## Reaching a set effective hole mass in Sr2MnHgO4 (P4/mmm) by varying the biaxial strain in the (001) plane

Which biaxial strain in the (001) plane puts the effective hole mass of Sr2MnHgO4 (P4/mmm) at 2.289 mₑ, within 0.030 mₑ? Calculations with PBE in CP2K 2026.2 settle it. Runs are only available at 0, +1.5, +3 and +4.5 %.

Starting at +4.5 %: 2.919 mₑ. The value from the first run, at the edge of the available settings, is too high. That leaves one direction only, and +1.5 % gives 2.491 mₑ. A straight line through the last two runs reaches the target at about +0.1 %. The nearest available setting is 0 %, which gives 2.296 mₑ. Close enough to 2.289 mₑ, so that ends the search after three runs.